For Ni4Si3Ge (Pm), which biaxial strain in the (001) plane brings the volume per atom to 12.47 Å³, within 0.02 Å³? Each trial is a MACE-MPA-0 calculation in MACE. The available settings are -1.6, -0.8, 0, +0.8 and +1.6 %. There are no runs at any other setting.

At +0.8 %, the result is 12.56 Å³. Current value: too high. The physics says that stretching a crystal usually gives it more volume, so the next setting is -0.8 %, and it yields 12.38 Å³. A straight line through the last two runs reaches the target at about 0.00 %. The nearest available setting is 0 %, which gives 12.47 Å³. That is within the tolerance, so the search stops here.